A search over strain along [110] under uniaxial stress for a given volume per atom in In3CuAs2Se2 (P-4m2)

The question is at which strain along [110] under uniaxial stress the volume per atom of In3CuAs2Se2 (P-4m2) reaches 26.883 Å³, to within 0.020 Å³. We answer it by calculation with PBEsol in SIESTA. The calculations are limited to a fixed set of settings, namely -3, -1.5, 0, +1.5 and +3 %, and no values in between are available.

The first calculation is done at 0 %. It gives 26.706 Å³. The value so far is too low. Since stretching a crystal usually gives it more volume, the next setting should lie on the side this indicates, and so we take +3 %, which gives 26.878 Å³. That meets the tolerance, and we can stop after two runs.